# Finding the biaxial strain in the (11-20) plane at which LiHF2 (R-3m) reaches a given minimum direct gap

The task is to find the biaxial strain in the (11-20) plane at which LiHF2 (R-3m) has a minimum direct gap of 12.43 eV, within 0.04 eV. For this, calculations are made with G0W0@PBEsol in VASP. The crystal structures used here had been relaxed beforehand with a different method, PBEsol. It should be kept in mind that runs are possible at 0, +1.5, +3 and +4.5 % and at no other settings.

To begin with, a calculation is made at 0 %. It gives 12.69 eV. A value that is too high was found at the first setting, which lies at the edge of the available range. All remaining candidates are on one side of it. +1.5 % is therefore chosen, and the result is 12.65 eV. Since the last step was in the right direction but too short, the next run is made at +3 %, further along. It gives 12.55 eV. If a straight line is drawn through the last two results, the target is reached at about +4.8 %. The run is made at the nearest available setting, +4.5 %, and gives 12.36 eV. The search ends here without success. Between +3 % and +4.5 % there is no further setting, and the target of 12.43 eV is passed somewhere between their results, yet both lie outside the tolerance. +4.5 % gives the nearest value, 12.36 eV. Interpolating linearly, about +3.9 % would be needed.